Using LAMMPS with rigid-ion Morse, I looked for the biaxial strain in the (0001) plane at which the density of LiAlO2 (R-3m) came to 3.37 g/cm³, allowing a deviation of 0.01 g/cm³. The set of settings open to calculation was -0.75, 0, +0.75 and +1.5 %, and nothing else.

My first run was at 0 %. It gave 3.44 g/cm³. With the result too high, I used the fact that stretching a crystal usually lowers its density to pick the side of the next step. +1.5 % gave 3.37 g/cm³. Since that was close enough to 3.37 g/cm³, no further runs were needed.